Among 11 crystals of two elements, the aim was to find one whose band gap is 2.2 eV, give or take 0.1 eV. Each candidate was calculated in turn with PBEsol+D3, using GPAW. These calculations start from structures relaxed earlier with PBE. We already have the mean atomic mass for all of them, as listed here.

```json
[
  {"candidate": "SnAs", "structure": "rock salt", "mean atomic mass (u)": 96.82},
  {"candidate": "K2S", "structure": "antifluorite", "mean atomic mass (u)": 36.75},
  {"candidate": "Ga2Te3", "structure": "Cc", "mean atomic mass (u)": 104.45},
  {"candidate": "AgI", "structure": "wurtzite", "mean atomic mass (u)": 117.39},
  {"candidate": "MgS", "structure": "P6_3mc", "mean atomic mass (u)": 28.18},
  {"candidate": "BaS2", "structure": "Cmmm", "mean atomic mass (u)": 67.15},
  {"candidate": "SiC", "structure": "wurtzite", "mean atomic mass (u)": 20.05},
  {"candidate": "SiO2", "structure": "C222_1", "mean atomic mass (u)": 20.03},
  {"candidate": "InCd", "structure": "Cmmm", "mean atomic mass (u)": 113.61},
  {"candidate": "In2Te3", "structure": "Imm2", "mean atomic mass (u)": 122.49},
  {"candidate": "InCd", "structure": "CsCl type", "mean atomic mass (u)": 113.61}
]
```

Within crystals of two elements, earlier results point to a smaller band gap for those with a higher mean atomic mass in most cases, so I used that as a guide.

For BaS2, the first candidate, the band gap came out as 1.1 eV. With the result too low, I turned to K2S, which has a lower mean atomic mass (36.75 u), and obtained 2.2 eV. So this is the crystal in question, and the search ended after two runs.